For Al2GaP3 (Cm), we search for the strain along [001] under uniaxial stress that brings the mean nearest-neighbour distance to 2.4129 Å, within 0.0006 Å. Each run uses GFN1-xTB in tblite 0.8.0. The available runs use 0, +1.5, +3 and +4.5 %, and nothing lies in between.

The first run, at 0 %, gives 2.4044 Å. At this point the value is too low. The next run uses +1.5 %, because stretching a crystal usually moves its atoms apart, and it gives 2.4088 Å. The last two runs, joined by a straight line, point to about +2.9 %. At +3 %, the nearest available setting, we find 2.4131 Å. This meets the target of 2.4129 Å within the tolerance, after three runs in total.